Tuning the volume per atom of Al3B5N8 (Pmm2) by pressure

The volume per atom of Al3B5N8 (Pmm2) is to reach 10.057 Å³, within 0.030 Å³, by a suitable choice of pressure. Calculations with rev-vdW-DF2 in Quantum ESPRESSO find it. Only the settings 0, 1, 2 and 3 GPa can be used for runs.

The first run, at 0 GPa, gives 10.336 Å³.
Because pressure lowers the volume per atom, a result that is too high calls for 1 GPa next. It gives 10.062 Å³.
This is within the tolerance, and the search stops here, after two runs.